### Search for the share of As replaced by P at which In2CdSnAs4 (I-42m) reaches a target mean nearest-neighbour distance

The target is a mean nearest-neighbour distance of 2.569 Å for In2CdSnAs4 (I-42m), with an accepted deviation of 0.004 Å. The required share of As replaced by P is found from a series of r2SCAN calculations in VASP 6.6.1. Runs are restricted to the settings 0, 25, 50, 75 and 100 %.

The first run is made at 75 % and gives 2.549 Å.

The result is too low, and one run does not show which way the setting should be changed. A second run is therefore made at 50 %, giving 2.570 Å.

With this result inside the tolerance, the search is complete after two runs.